This section looks for the share of Pt replaced by Pd at which the mean nearest-neighbour distance of TiPtGe (half-Heusler) is 2.591 Å, within 0.001 Å. All runs use rev-vdW-DF2 in CP2K. The accessible settings are limited to 0, 25, 50, 75 and 100 %, and no intermediate values can be run.

At 75 %, the first run gives 2.579 Å. This is too low, and one run does not show which way to go, so a second run is made at 100 %. It gives 2.578 Å. The last step went the wrong way, so the next run is at 25 %, on the other side. It gives 2.582 Å. Right direction, but not far enough yet. At 0 %, further along, the result is 2.591 Å. Here the result falls within the tolerance, which concludes the search.

Listed in the following table are all runs, in the order they were made.

| share replaced (%) | mean nearest-neighbour distance (Å) |
|---|---|
| 75 | 2.579 |
| 100 | 2.578 |
| 25 | 2.582 |
| 0 | 2.591 |